Locating a crystal with a set refractive index among crystals that contain sodium

Which of 10 crystals that contain sodium has a refractive index of 1.755, within 0.030? The refractive index is calculated with PBE in Quantum ESPRESSO, one candidate at a time.

Earlier calculations give the band gap for each candidate, as follows.

| candidate | band gap (eV) |
|---|---|
| CsNaF2 (R-3m) | 5.5 |
| Cs2NaInCl6 (Fm-3m) | 3.0 |
| NaSiGeN3 (Cm) | 2.9 |
| NaLiTiCu2Se4 (P-42m) | 1.3 |
| NaScF4 (R-3m) | 6.2 |
| NaLaO2 (R-3m) | 2.0 |
| Na4H3Cl (Pm-3m) | 3.3 |
| Na3LiF4 (Pm-3m) | 6.5 |
| CsNaI2 (P-3m1) | 3.5 |
| K3NaTe2 (P-4m2) | 2.1 |

For crystals that contain sodium, earlier results link a larger band gap to a lower refractive index in most cases. The choice follows this rule.

First candidate: CsNaF2. Its refractive index comes out as 1.497. The value falls short of the target, so the next candidate has a smaller band gap. CsNaI2, at 3.5 eV, gives 1.751. This is within the tolerance, and the search stops at this crystal after two runs.